**Choosing the biaxial strain in the (0001) plane that gives GaInO3 (R-3) a target band gap**

This search seeks the biaxial strain in the (0001) plane for which the band gap of GaInO3 (R-3) equals 1.57 eV within 0.02 eV. All runs are PBEsol calculations in VASP 6.6.1. Only the settings -1.6, -0.8, 0, +0.8 and +1.6 % are available for calculation.

The first run, at 0 %, gives 1.67 eV.

This value is too high. One run does not show which way to move, so a second run is made at -1.6 %. It gives 1.81 eV.

A linear estimate from the last two runs places the target near +1.14 %. The run at +0.8 %, the nearest available setting, gives 1.56 eV.

This is within the tolerance. The search is complete.